**The strain along [11-20] under uniaxial stress at which AlN (wurtzite) attains a given minimum direct gap**

The question is at which strain along [11-20] under uniaxial stress the minimum direct gap of AlN (wurtzite) reaches 5.365 eV, within 0.020 eV. Calculations with G0W0@PBE in ABINIT provide the answer. The crystal structures used in these calculations had previously been relaxed with PBE. Only the settings -1, 0, +1 and +2 % can be examined, as the runs are restricted to these values.

The value obtained at 0 %, the starting point, is 5.498 eV. The value is too high, but the direction of the required change is not yet known. A calculation at +1 % gives 5.415 eV. From the last two runs, a linear estimate puts the target at roughly +1.6 %. The closest setting that can be used is +2 %, where the value is 5.330 eV. The search thus closes without a match. The results at +1 % and +2 % lie on either side of the target of 5.365 eV, with +2 % the nearer at 5.330 eV, but neither is within the tolerance. Joining the two results by a straight line puts the target at approximately +1.6 %.